Which of 9 elemental crystals has an elastic constant C12 of 43.5 GPa within 3.0 GPa? Candidates calculated in turn with Tersoff using LAMMPS. Earlier calculations give the following mean nearest-neighbour distance for the candidates.

```
candidate  structure  mean nearest-neighbour distance (Å)
Ge            I4/mmm                                2.437
C                R-3                                1.558
Ge          P6_3/mmc                                2.449
Ge           diamond                                2.449
Ge               R-3                                2.461
Si            I4/mmm                                2.335
C            diamond                                1.544
Ge          P4_32_12                                2.499
Si               R-3                                2.370
```

Earlier results for elemental crystals show that a larger mean nearest-neighbour distance mostly goes with a lower elastic constant C12. This guides the choice of candidates here.

Run 1, Ge (P4_32_12): elastic constant C12 36.9 GPa. This is too low, so the next candidate has a smaller mean nearest-neighbour distance: Ge (P6_3/mmc), with 2.449 Å. It gives 39.4 GPa. To bring the result up, Ge (I4/mmm) is calculated next, with a smaller mean nearest-neighbour distance of 2.437 Å. It gives 43.3 GPa. That meets the target of 43.5 GPa, so this crystal is the one looked for. Stopped after three runs.